## Looking through crystals that contain phosphorus for a target minimum direct gap

Finding which of the 13 crystals that contain phosphorus has a minimum direct gap of 1.15 eV, within 0.06 eV, meant calculating the candidates one after the other, which I did with HSE06 in VASP 6.6.1. The geometries come from an earlier relaxation with r2SCAN, not from these calculations.

The table below lists the mean atomic mass of each candidate, which was already known.

```
candidate   structure  mean atomic mass (u)
Al2GaAsP2        P3m1                  43.4
Ga4As3P           R3m                  66.8
VPO5             C2/c                  23.1
GaAlP2          P-4m2                  39.7
Ga3As2P         I-4m2                  65.0
AlInP2          I-42d                  50.9
Be2GeSnP4         I-4                  41.7
RuP4           P2_1/c                  45.0
In4AsP3         P-43m                  78.4
Al2AsP         Pmn2_1                  40.0
Al2InP3          P3m1                  43.6
MgGeP2          I-42d                  39.7
Al2In4As5P       P3m1                  76.6
```

Earlier results for crystals that contain phosphorus show that those with a higher mean atomic mass mostly have a smaller minimum direct gap, and I used this to guide the choice.

The first candidate was Be2GeSnP4, with a minimum direct gap of 1.87 eV.

Being too high, the result pointed to a crystal with a higher mean atomic mass. That was Ga4As3P, at 66.8 u, with a result of 1.64 eV.

That is too high, so next I took a crystal with a higher mean atomic mass: In4AsP3, whose mean atomic mass is 78.4 u. It gave 1.15 eV.

That matches 1.15 eV, so this crystal is the one the search was after.